Calculations with SevenNet-0+D3(BJ) in SevenNet were performed for one candidate at a time, in order to identify among 14 crystals that contain aluminium one whose volume per atom is 11.44 Å³, within 0.60 Å³.

For all candidates, the mean atomic mass is known in advance, as listed below.

| candidate | structure | mean atomic mass (u) |
|---|---|---|
| AlGa3Sb2As2 | P3m1 | 78.69 |
| YAlO3 | R-3c | 32.78 |
| AlIn3O6 | R3 | 46.74 |
| Al2GaInS6 | R3 | 43.09 |
| Al2InN3 | Immm | 35.13 |
| Al4Se3S | P3m1 | 47.11 |
| Al4GaInN6 | Pm | 31.38 |
| AlGaO3 | R3 | 28.94 |
| AlSb | zinc blende | 74.37 |
| NbAlPb2O6 | Amm2 | 63.03 |
| LaYAl2O6 | I-42m | 37.78 |
| AlGa3P4 | Cm | 45.01 |
| AlGa5P6 | P3m1 | 46.79 |
| AlGaSbN3 | Cc | 43.41 |

The selection was guided by earlier results for crystals that contain aluminium, in which a higher mean atomic mass is mostly accompanied by a larger volume per atom.

The first candidate is AlGa3Sb2As2, whose volume per atom was calculated as 25.52 Å³. This result is too high, so a candidate with a lower mean atomic mass was taken next: AlIn3O6, with a mean atomic mass of 46.74 u. It gave 11.79 Å³. With this, the sought crystal was found after two runs in total.